We want a crystal with an effective electron mass of 0.173 mₑ, to within 0.010 mₑ, from a list of 10 crystals that contain sulfur. The calculations, with PBEsol+D3 in GPAW 26.7.0, go one candidate at a time. These calculations start from structures that had already been relaxed, using r2SCAN rather than the method applied here. The table below gives the minimum direct gap for each candidate, taken from earlier calculations.

| candidate | structure | minimum direct gap (eV) |
|---|---|---|
| Zn5Cd3S8 | P3m1 | 1.12 |
| Zn2CdHgS4 | P3m1 | 0.58 |
| Be2InCuS4 | I-42m | 1.52 |
| Be2GaCuS4 | I-42m | 2.32 |
| Zn3BeS4 | P3m1 | 2.49 |
| AlAgSeS | I2_12_12_1 | 1.50 |
| Be2AlCuS4 | I-42m | 2.47 |
| Na2HgS2 | I4/mmm | 1.80 |
| Al2CdS4 | I-4 | 2.76 |
| ZnCdSeS | P3m1 | 0.67 |

Earlier results for crystals that contain sulfur show that those with a larger minimum direct gap mostly have a larger effective electron mass as well. This trend guides the choice among the candidates.

We start with Na2HgS2. Its effective electron mass is 0.342 mₑ.

The last result lies above the target, which calls for a smaller minimum direct gap. The candidate ZnCdSeS, at 0.67 eV, yields 0.096 mₑ.

Following a straight line through the latest pair of results gives a minimum direct gap of about 1.02 eV. At 1.12 eV, Zn5Cd3S8 is the closest candidate left, and it gives 0.156 mₑ.

Joining the last two results with a straight line points to a minimum direct gap near 1.25 eV. The closest remaining candidate is AlAgSeS, at 1.50 eV, which yields 0.172 mₑ.

The value now falls within the accepted range around the target, so this is the crystal the search was after.